## Screening of crystals of two elements for a target maximum zone-centre phonon frequency without LO shift

The task is to find which of 12 crystals of two elements has a maximum zone-centre phonon frequency without LO shift of 203.0 cm⁻¹, within 10.0 cm⁻¹. Single-candidate runs with PET-OMAD-S in UPET 0.3.1 are used. Each candidate is listed with its mean atomic mass, which is already known.

```
candidate	mean atomic mass (u)
ScAu2 (I4/mmm)	146.3
Mg2Pb (antifluorite)	85.3
HgTe (rock salt)	164.1
Al2Cu (P-3m1)	39.2
RbCl (rock salt)	60.5
In2Pd (antifluorite)	112.0
NiS (R3m)	45.4
InPd3 (Cu3Au type)	108.5
Au5Sn (R32)	183.9
Sr2Ge (Pnma)	82.6
PbF2 (fluorite)	81.7
AlAs (wurtzite)	51.0
```

In earlier results for crystals of two elements, mean atomic mass and maximum zone-centre phonon frequency without LO shift mostly move in opposite directions, with a higher mean atomic mass corresponding to a lower maximum zone-centre phonon frequency without LO shift. Candidates are chosen accordingly.

Al2Cu is taken first. Result: 327.0 cm⁻¹.

The value is above the target. The next candidate, InPd3, has a higher mean atomic mass (108.5 u) and gives 201.3 cm⁻¹.

InPd3 gives 201.3 cm⁻¹ and so meets the target.